Goal: among 11 crystals of space group P3m1 that contain tellurium, find one whose elastic constant C11 is 53.9 GPa within 1.0 GPa. Calculations use PET-OMAD-S in UPET, one crystal at a time. The table lists the mean nearest-neighbour distance of each candidate from earlier calculations.

| candidate | mean nearest-neighbour distance (Å) |
|---|---|
| ZnBeCdTe3 | 2.5627 |
| ZnBeHgTe3 | 2.5644 |
| Zn3HgTe2S2 | 2.4553 |
| Cd3Te2Se | 2.7213 |
| Cd8Te3Se4S | 2.6568 |
| MgCdTe2 | 2.7954 |
| Zn2Cd4Te3Se3 | 2.6082 |
| ZnCd3Te4 | 2.7451 |
| Zn3TeS2 | 2.3641 |
| MgZn2TeSe2 | 2.4852 |
| Zn3CdTeS3 | 2.3859 |

Earlier results for crystals of space group P3m1 that contain tellurium show that a larger mean nearest-neighbour distance mostly goes with a lower elastic constant C11. This guides the choice.

The first candidate is Cd8Te3Se4S. Its elastic constant C11 comes out as 65.7 GPa.

Too high. Next is ZnCd3Te4, whose mean nearest-neighbour distance is larger, at 2.7451 Å. The result is 61.5 GPa.

Since the result is too high, the next candidate has a larger mean nearest-neighbour distance: MgCdTe2, at 2.7954 Å, giving 54.5 GPa.

That matches 53.9 GPa. The search ends after three runs.